A Drude plasma energy of 7.44 eV, within 0.10 eV, is sought among 9 crystals of space group P4/mmm, calculating the candidates one by one with PBE in VASP 6.6.1.

For each candidate the Fermi velocity is known from earlier calculations and appears in the following table.

```json
[
  {"candidate": "TaNi2Ru", "mean Fermi velocity (×10⁵ m/s)": 2.44},
  {"candidate": "TaNb", "mean Fermi velocity (×10⁵ m/s)": 5.46},
  {"candidate": "TaCo2Cu", "mean Fermi velocity (×10⁵ m/s)": 1.97},
  {"candidate": "TaCo2Ru", "mean Fermi velocity (×10⁵ m/s)": 3.15},
  {"candidate": "Co2NiPt", "mean Fermi velocity (×10⁵ m/s)": 3.21},
  {"candidate": "NbRh", "mean Fermi velocity (×10⁵ m/s)": 5.95},
  {"candidate": "Al3Ag", "mean Fermi velocity (×10⁵ m/s)": 10.95},
  {"candidate": "TaCu2Ru", "mean Fermi velocity (×10⁵ m/s)": 3.48},
  {"candidate": "HfNbCN", "mean Fermi velocity (×10⁵ m/s)": 7.69}
]
```

For crystals of space group P4/mmm, earlier results show that a higher Fermi velocity mostly goes with a higher Drude plasma energy, and this guides the choice.

The calculation for TaCo2Ru, taken first, yields 5.06 eV. Since the result is too low, NbRh is taken next, with its higher Fermi velocity of 5.95 ×10⁵ m/s. It gives 7.47 eV. The crystal sought is thus found, its value meeting the target of 7.44 eV within the tolerance.